### Finding the share of As replaced by P that gives BePbAs2 (R3m) a chosen mean nearest-neighbour distance

What share of As replaced by P brings the mean nearest-neighbour distance of BePbAs2 (R3m) to 2.30 Å? We accept anything within 0.01 Å and find it with PBEsol calculations in the unnamed code. Keep in mind that runs are possible only at 0, 25, 50, 75 and 100 %, and at no other setting.

At 50 %, our first calculation comes out at 2.36 Å. That is too high, and from one run we can't tell which way to go. So we try 75 % as well, which gives 2.33 Å. That step went the right way but not far enough, so we go on to 100 %. It gives 2.30 Å. That falls within the tolerance, so we are done.

To keep track, this is the full list of runs, in the order they were done.

| share replaced (%) | mean nearest-neighbour distance (Å) |
|---|---|
| 50 | 2.36 |
| 75 | 2.33 |
| 100 | 2.30 |